## The thickness of a film with (10-10) faces at which NiTe2 (CdI2 type) reaches a given mean nearest-neighbour distance

The runs below search for the thickness of a film with (10-10) faces that gives NiTe2 (CdI2 type) a mean nearest-neighbour distance of 2.552 Å, allowing 0.001 Å either way. They were done with PET-OMat-S in UPET. The data set contains runs for 6.6, 10, 13.3 and 16.6 Å, and for no other settings.

The first run, at 10 Å, gives 2.537 Å.

Since the value is too low and the direction is not yet known, a second run is made at 13.3 Å. The result is 2.544 Å.

That moved toward the target without reaching it. Going further, to 16.6 Å, gives 2.552 Å.

That lies close enough to the target of 2.552 Å, so no further runs are needed.